This section shows how the biaxial strain in the (11-20) plane needed for a strain normal to the plane of 0.96 % in Ba3SrSi8 (R32) can be found by calculation. We accept a deviation of 0.09 % and use PBEsol in VASP 6.6.1. It should be kept in mind that runs are possible at -1.6, -0.8, +0.8 and +1.6 % and at no other settings.

At +0.8 %, the calculated value is -0.45 %. The current value is too low. From physics we expect the following: a crystal that is stretched in a plane usually gets thinner across it. Following this, we continue with -0.8 % and obtain 0.48 %. If we draw a straight line through the last two runs, it meets the target at roughly -1.63 %. We therefore take the nearest available setting, -1.6 %, and obtain 0.98 %. With this result the target is met within the tolerance. In total the search required three runs.